Using r2SCAN in VASP, I look for the share of In replaced by Ga at which the longitudinal speed of sound of InN (wurtzite) equals 6.3 km/s, within 0.1 km/s. Runs are available at 0, 25, 50, 75 and 100 % and at no other setting.

The first calculation is at 0 %. It gives 5.6 km/s. Too low on the first run, at a setting that cannot be pushed further: so the remaining candidates all lie on one side. The next run uses 25 % and gives 5.9 km/s. The linear estimate from the last two runs is about 58 %. I use 50 %, the nearest available setting, which gives 6.4 km/s. This is within the tolerance of the target, so I stop here after three runs.